At which pressure does the density of ReMo3S8 (P-6m2) equal 6.380 g/cm³, within 0.030 g/cm³? PBE+D3(BJ) calculations in the unnamed code are used to answer this. Runs are available at 0, 1.5, 3 and 6 GPa and at no intermediate or further settings.

A first run at 1.5 GPa results in 6.049 g/cm³. It is known that pressure raises the density. With the current value too low, this points to 3 GPa as the next setting. The run gave 6.181 g/cm³. A linear estimate from the last two results gives about 5.3 GPa. The closest setting that can be used is 6 GPa, and it gives 6.397 g/cm³. Since this is close enough to 6.380 g/cm³, the search is complete.

The table below lists all runs described above in the order in which they were carried out.

```
pressure (GPa)  density (g/cm³)
1.5                       6.049
3                         6.181
6                         6.397
```